**Screening of crystals of space group F-43m by band gap**

Among 12 crystals of space group F-43m, a crystal with a band gap of 3.469 eV is sought, within a tolerance of 0.200 eV. Each candidate is calculated in turn, with mBJ in VASP 6.6.1. The geometries were not relaxed in these calculations but taken from an earlier relaxation with PBE. The mean atomic mass is already known for every candidate and is listed below.

```
candidate   mean atomic mass (u)
BaSrTiSnO6                  48.8
Al5AgS8                     35.7
GaAlAs2                     61.6
K2MgSnO4                    35.7
BaTiSnPbO6                  60.7
KNaNbSbO6                   37.3
MgZnAl4O8                   23.3
SiGeO4                      27.5
HfSiO4                      45.1
Ni4SiGeO8                   33.1
RbClO4                      30.8
K2ZrZnO4                    37.3
```

Among crystals of space group F-43m, a higher mean atomic mass has in earlier results mostly gone with a smaller band gap, and the selection is made accordingly.

1. First, K2ZrZnO4 was calculated, giving 4.514 eV.
2. Too high. Following the rule of thumb, BaSrTiSnO6 was chosen next for its higher mean atomic mass of 48.8 u, and it gave 3.341 eV.

The result matches the target of 3.469 eV, so this is the crystal that was looked for. The search took two runs.